Matching the density of Ni3IrSi2Ge2 (Pm) to a target value through the strain along [001] under uniaxial stress

The strain along [001] under uniaxial stress at which the density of Ni3IrSi2Ge2 (Pm) reaches 8.98 g/cm³, within 0.01 g/cm³, is sought by calculations with PBEsol in VASP 6.6.1. Calculations are available for -2.4, -1.2, 0, +1.2 and +2.4 % only.

At 0 %, the first run yields 9.01 g/cm³.

The result is too high, and stretching a crystal usually lowers its density. The next setting is therefore +1.2 %, for which 8.98 g/cm³ is obtained.

The target of 8.98 g/cm³ is met within the tolerance, and the search is stopped.